We sought, among 9 crystals of space group P6_3/mmc, a crystal with a minimum direct gap of 5.061 eV to within 0.100 eV. Candidates were calculated one after another with PBE0 using Quantum ESPRESSO 7.5. The structures entering these calculations had been optimized with PBEsol. Below, each candidate is listed together with its known mean atomic mass.

| candidate | mean atomic mass (u) |
|---|---|
| CsCdBr3 | 97 |
| Si | 28 |
| YAgO2 | 57 |
| CsBr | 106 |
| LiO | 11 |
| RbBr | 83 |
| NaYO2 | 36 |
| LiS | 20 |
| YAuO2 | 79 |

The choice of candidates was guided by earlier results for crystals of space group P6_3/mmc, in which a higher mean atomic mass mostly goes with a larger minimum direct gap.

1. The search started with Si, whose minimum direct gap comes out as 2.695 eV.
2. The value lies below the target. The next candidate, CsBr, has a higher mean atomic mass of 106 u and gives 5.944 eV.
3. Fitting a straight line to the last two points, the target corresponds to a mean atomic mass near 85 u. RbBr, at 83 u, is the nearest candidate left and yields 5.878 eV.
4. The value lies above the target. The next candidate, YAgO2, has a lower mean atomic mass of 57 u and gives 5.126 eV.

The target is met by YAgO2, which gives 5.126 eV.